Calculations with Stillinger-Weber in LAMMPS are used to find the biaxial strain in the (0001) plane at which the density of CdZnS2 (P3m1) is 4.52 g/cm³, within 0.01 g/cm³. Runs can be performed at 0, +1, +2 and +3 % and at no other settings.

The first run, at 0 %, gives 4.54 g/cm³.

The current value is too high. It is known that stretching a crystal usually lowers its density. The search therefore moves to +1 %, which yields 4.48 g/cm³.

The search ends without a suitable setting. Although 4.52 g/cm³ lies between the results for the adjacent settings 0 % and +1 %, both fall outside the tolerance. The nearer result is that for 0 %, 4.54 g/cm³, and a straight line between the two reaches the target at about +0.3 %.